A degree of spin polarisation near the Fermi level of 86.75 %, within 3.00 %, is the target. The 11 candidates are crystals of space group I4mm, and each is calculated individually with PBE in Quantum ESPRESSO. Earlier calculations provide the mean nearest-neighbour distance of the candidates. The following table summarises them.

| candidate | mean nearest-neighbour distance (Å) |
|---|---|
| Nb2VCN2 | 2.1194 |
| NaLuVO4 | 1.9663 |
| FeCoPd | 2.4922 |
| Co3NiRu | 2.4583 |
| FeCoPt | 2.5243 |
| SrCo2SeC | 2.2639 |
| FeCoNi | 2.4863 |
| Mn2Ag3Pd3 | 2.7688 |
| KLaCrO4 | 2.0958 |
| NaLaVO4 | 2.0444 |
| NiCuRh | 2.5422 |

For crystals of space group I4mm, earlier results link mean nearest-neighbour distance and degree of spin polarisation near the Fermi level. Those with a larger mean nearest-neighbour distance mostly have a lower degree of spin polarisation near the Fermi level. This relation guides the choice. Nb2VCN2 is calculated first. The result is 34.06 %. Being below the target, this calls for a candidate with a smaller mean nearest-neighbour distance. NaLuVO4, at 1.9663 Å, gives 88.80 %. This value is within the tolerance. The search thus ends after two runs with this crystal.